Biaxial strain in the (0001) plane and the density of TaMoSe2S2 (P3m1)

For TaMoSe2S2 (P3m1), the biaxial strain in the (0001) plane is varied until the density reaches 7.34 g/cm³, within 0.01 g/cm³. Each value comes from PBE+D3(BJ) in VASP. Settings available for runs: -2.25, -1.5, -0.75 and 0 %. Intermediate values are not covered.

A first run at 0 % yields 7.16 g/cm³. So far the result is too low. It is known that stretching a crystal usually lowers its density, so -1.5 % is the next setting to try. It gives 7.34 g/cm³. This meets the target of 7.34 g/cm³ within tolerance, and the search ends after two runs in total.